**Share of Si replaced by B required for a given lattice parameter a of Si3C2 (Cm)**

Question: at which share of Si replaced by B does the lattice parameter a of Si3C2 (Cm) reach 16.5669 Å, within 0.0300 Å? Calculations with PET-OMat-S in UPET are used to answer it. Only the settings 0, 4.17, 8.33 and 16.67 % are accessible to the calculations.

Starting point: 8.33 %, with a result of 16.8349 Å. This is above the target. One run does not show which direction lowers the value, so a second run is made at 0 %. It gives 17.1572 Å. The last two runs define a straight line that meets the target at about 15.3 %. At 16.67 %, the nearest setting available, the result is 16.5631 Å. The value is within the tolerance. The search ends.